Calculations with PET-OMat-S in UPET, one candidate at a time, look for a density of 5.041 g/cm³ within 0.100 g/cm³ among 11 crystals that contain scandium.

The candidates with their known mean atomic mass:

| candidate | structure | mean atomic mass (u) |
|---|---|---|
| ScCrH2 | Pmmm | 25 |
| Ba4Y2ScGaSe10 | Cm | 91 |
| ScTi2N | P6_3/mmc | 39 |
| ScPb3B3 | R3m | 100 |
| Sc3Al2InN6 | C2/m | 32 |
| ScAgF4 | P4/mmm | 38 |
| ScAlIn2N4 | P2/c | 45 |
| ScAlSb2 | P3m1 | 79 |
| Ba2ScTaO6 | Fm-3m | 60 |
| ScTaFeCo | P4mm | 85 |
| ScGeSbTe4 | Cmme | 107 |

Earlier results for crystals that contain scandium show that a higher mean atomic mass mostly goes with a higher density. This guides the choice of candidates. Starting with ScAlIn2N4: density 6.444 g/cm³. The value is above the target, so the next candidate has a lower mean atomic mass. This is ScCrH2 (25 u), which gives 4.071 g/cm³. A straight line through the last two results puts the target at a mean atomic mass of about 33 u. Nearest among those left is Sc3Al2InN6 (32 u), giving 4.971 g/cm³. This crystal is the one looked for, and the search ends here.